To find the biaxial strain in the (0001) plane at which GaS (P-6m2) has a density of 4.16 g/cm³ (within 0.01 g/cm³), I ran LDA calculations in GPAW. Calculations can only be done at -1.5, 0, +1.5 and +3 %.

Starting at +3 %, the result is 3.93 g/cm³.
So far the value is too low. The next setting follows from the fact that stretching a crystal usually lowers its density, which points to 0 %. Its result is 4.08 g/cm³.
From the last two runs, a linear estimate lands at about −1.6 %. At −1.5 %, the closest setting available, the result is 4.16 g/cm³.
With this result inside the tolerance, the search is complete after three runs.

The runs from the description above, listed in the order they were done:

```json
[
  {"strain (%)": 3, "density (g/cm³)": 3.93},
  {"strain (%)": 0, "density (g/cm³)": 4.08},
  {"strain (%)": -1.5, "density (g/cm³)": 4.16}
]
```